There are 11 films that contain silicon to choose from. The target is a work function of 4.312 eV, with a tolerance of 0.050 eV. The candidates are calculated one after another with PBEsol in VASP. Earlier calculations provide the mean nearest-neighbour distance of all candidates. These values are listed below.

```
candidate,crystal structure,film,mean nearest-neighbour distance (Å)
BaSr2Si3(100),–,"7 Å, Sr at the surface",2.8446
NbWSi4(100),C2/m,16.0 Å,2.5828
CoRuSi2(100),P2_1,13.7 Å,2.3086
TaSi2C3(11-20),P3m1,9.5 Å,1.8784
TiNbSi2(100),–,"7 Å, Nb at the surface",2.6118
Hf2TaSi3(001),–,"8 Å, Ta at the surface",2.5151
CoNi2PtSi4(001),P2_1/m,7.7 Å,2.3022
Fe5Si2Ge3(10-10),–,"7 Å, Si at the surface",2.3648
PtIrSiGe(010),P2_1/m,7.2 Å,2.3772
BaPtSi3(100),I4mm,8.8 Å,2.5941
CoIrSi2(001),P2_1,4.6 Å,2.3136
```

We use a trend to guide the search. For films that contain silicon, earlier results link a larger mean nearest-neighbour distance to a smaller work function in most cases. The first candidate is CoRuSi2(100). Its work function comes out as 4.529 eV. The last result is above the target. So I looked for a larger mean nearest-neighbour distance. PtIrSiGe(010) has a mean nearest-neighbour distance of 2.3772 Å and gives 4.847 eV. The rule of thumb did not work for PtIrSiGe(010). Its result moved away from the target. Clearly, the mean nearest-neighbour distance is not the only factor. The search goes on. Since the value is too high, the search moves to a larger mean nearest-neighbour distance. The next candidate is TiNbSi2(100), with 2.6118 Å. It gives 3.899 eV. A linear estimate from the last two results gives a mean nearest-neighbour distance of about 2.5096 Å. The closest remaining candidate is Hf2TaSi3(001), at 2.5151 Å. Its result is 4.422 eV. The last two results define a straight line. On this line, the target lies at a mean nearest-neighbour distance of about 2.5354 Å. The next candidate is NbWSi4(100), with 2.5828 Å. It gives 4.306 eV. The target is met by NbWSi4(100), with 4.306 eV. It took five runs to get there.